## Finding the biaxial strain in the (0001) plane at which TaWSeS3 (P3m1) reaches the wanted volume per atom

Using PBE+D3(BJ) in VASP, I looked for the biaxial strain in the (0001) plane that brings the volume per atom of TaWSeS3 (P3m1) to 18.836 Å³, to within 0.020 Å³. I should say that runs are possible at -0.5, 0, +0.5 and +1 % and at nothing in between.

I started at 0 %, which gave 18.673 Å³. Up to now the value is too low. It is known that stretching a crystal usually gives it more volume. Following that, the search moves on to +1 %, where the result is 19.003 Å³. Drawing a straight line through the last two results puts the target at roughly +0.49 %. The closest setting I could use was +0.5 %, and it gave 18.840 Å³. This result is close enough to 18.836 Å³, so no further runs are needed. The search took three runs in total.

For reference, this is the full list of runs, in the same order as they were carried out.

```
strain (%)  volume per atom (Å³)
0                         18.673
1                         19.003
0.5                       18.840
```